Biaxial strain in the (001) plane required for a given in-plane stress of ZrS3 (P2_1/m)

This search looks for the biaxial strain in the (001) plane that gives ZrS3 (P2_1/m) an in-plane stress of 1.4 GPa, allowing 0.3 GPa. All runs are done in MACE with MACE-MPA-0+D3(BJ). The available settings are restricted to -2, -1, +1 and +2 %.

Run 1 is made at -2 %. Result: -2.8 GPa.

With the result too low, the search turns to the side indicated by physics: more stretching needs more tensile stress. Accordingly, +1 % is run next and returns 1.3 GPa.

With this result inside the tolerance of the target, the search is complete.